### Crystals of space group P2_1 screened for formation energy

The task is to find, among 13 crystals of space group P2_1, one with a formation energy of −0.3416 eV/atom, within 0.0700 eV/atom. Candidates are calculated one by one with PBE in VASP 6.6.1. The table lists the mean nearest-neighbour distance of each candidate from earlier calculations.

| candidate | mean nearest-neighbour distance (Å) |
|---|---|
| FeCoSiGe | 2.328 |
| PdWGe2 | 2.567 |
| Ru2SiGe | 2.428 |
| Co2SiGe | 2.340 |
| Al2GaPN2 | 2.003 |
| Ru2BSb | 2.263 |
| MgZnSi2N4 | 1.832 |
| RbBiP2Se6 | 2.404 |
| SiGeN2O | 1.707 |
| AlPO4 | 1.568 |
| Mg2SiSnN4 | 1.914 |
| TiSiN2O | 1.722 |
| ZnTl2I2Cl2 | 2.661 |

Earlier results for crystals of space group P2_1 show that a larger mean nearest-neighbour distance mostly goes with a higher formation energy. This guides the choice among these candidates. First comes TiSiN2O. The calculated formation energy is −1.7073 eV/atom. The result is below the target, so we pick a crystal with a larger mean nearest-neighbour distance. This is Co2SiGe, with 2.340 Å. It yields −0.3821 eV/atom. This is within the tolerance. The search is complete.